To find the share of Sb replaced by Bi at which the lattice parameter c of Mg3Sb2 (P-3m1) is 7.177 Å, within 0.008 Å, I ran a series of calculations with PET-OMAD-S in UPET. Runs are possible only at 0, 25, 50, 75 and 100 %, so that is the set of settings to choose from.

My starting point was 25 %, and the result there was 7.219 Å.

This was above the target, but with only one run I could not tell which direction to take, so I tried 75 % next and got 7.297 Å.

Since the last step made things worse, I went to 0 % on the other side instead, where the result was 7.175 Å.

Since this lies within the tolerance, the search was complete after three runs.